Calculations with PET-OMAD-S in UPET are used to find the pressure at which ZnCu (CsCl type) has an elastic constant C11 of 177.3 GPa, to within 3.0 GPa. Calculations are available for 0, 2.5, 5 and 10 GPa only.

The search is started at 5 GPa, which gives 152.0 GPa.

This is too low, and the direction of the required change is not known from one run, so a second run is made at 2.5 GPa. It gives 138.7 GPa.

From the last two runs, a straight line suggests about 9.8 GPa. The closest setting available is 10 GPa, which yields 179.0 GPa.

The target of 177.3 GPa is met within the tolerance, and the search is stopped.